My aim is a crystal among 10 crystals of space group P-3m1 that contain phosphorus with a mean nearest-neighbour distance of 2.287 Å, give or take 0.040 Å. I run PET-OMat-S+D3(BJ) calculations in UPET 0.3.1 for one candidate after another. The mean atomic mass of each candidate is already known and is listed below.

```
candidate   mean atomic mass (u)
Mg3P2                      26.97
BaPb2P2                   122.74
MgBe2P2                    20.86
Pd3P2S8                    49.05
SrMg2P2                    39.64
K2BaMgP2O8                 30.70
ZrP2H2O6                   22.83
Hf2P2S                     90.20
Sr3P2                      64.96
PSe                        54.97
```

For crystals of space group P-3m1 that contain phosphorus, the mean nearest-neighbour distance is mostly larger where the mean atomic mass is higher, according to earlier results. This guided my choice.

The first calculation, for Hf2P2S, gives 2.558 Å. The value is above the target. I therefore chose PSe, with its lower mean atomic mass of 54.97 u, and got 2.510 Å. Since the result is too high, I moved to SrMg2P2, whose mean atomic mass is lower at 39.64 u. The result is 2.681 Å. The rule of thumb failed for SrMg2P2, whose result moved away from the target. The mean atomic mass alone does not settle it, so the search continues. Since the result is too high, I moved to MgBe2P2, whose mean atomic mass is lower at 20.86 u. The result is 2.272 Å. With this result, I have found the crystal I was looking for, after four runs.